For GeSn (R-3m), runs with PET-MAD-S 1.6 in UPET search for the strain along [11-20] under uniaxial stress that brings the volume per atom to 29.350 Å³, within 0.020 Å³. At settings other than 0, +0.75, +1.5 and +2.25 %, no runs can be done.

At 0 %, the first run gives 29.038 Å³. Next is +0.75 %, chosen because stretching a crystal usually gives it more volume and the value so far is too low. It gives 29.139 Å³. From the last two results, a straight line suggests roughly +2.32 %. The nearest choice is +2.25 %, which gives 29.345 Å³. The target of 29.350 Å³ is met within the tolerance, and the search is complete after three runs.